A crystal with a target maximum zone-centre phonon frequency without LO shift among crystals of three elements

To find which of 14 crystals of three elements reaches a maximum zone-centre phonon frequency without LO shift of 134 cm⁻¹ (within 30 cm⁻¹), I ran r2SCAN in the unnamed plane-wave code on one candidate after another.

I collected the mean nearest-neighbour distance of the candidates from earlier calculations in this table:

```
candidate,mean nearest-neighbour distance (Å)
NaAuSe (P6_3/mmc),2.7885
Hf2TiSi3 (P-3m1),2.6107
TaVSi (P3m1),2.4727
YNi2Ge2 (I4/mmm),2.4939
Al2NiRu (P4/mmm),2.5391
TaWSi2 (P-6m2),2.5477
TaPbS2 (P6_3/mmc),2.5931
Sn3CO8 (C2),1.7609
MgTa2O6 (C2/m),1.8802
Ti3GeO8 (P312),1.7744
TaAgO3 (cubic perovskite),2.1428
TiAl2Ir (I-4m2),2.7432
TaAl4W (P4/mmm),2.7041
ScAlO3 (R-3c),1.9111
```

In earlier results for crystals of three elements, the ones with a larger mean nearest-neighbour distance mostly had a lower maximum zone-centre phonon frequency without LO shift, which is what I used here.

The first run, on TaVSi, gives 429 cm⁻¹. This is too high, so a crystal with a larger mean nearest-neighbour distance is next: NaAuSe, with 2.7885 Å. It gives 152 cm⁻¹. That does it: NaAuSe gives 152 cm⁻¹, close enough to 134 cm⁻¹. It took two runs.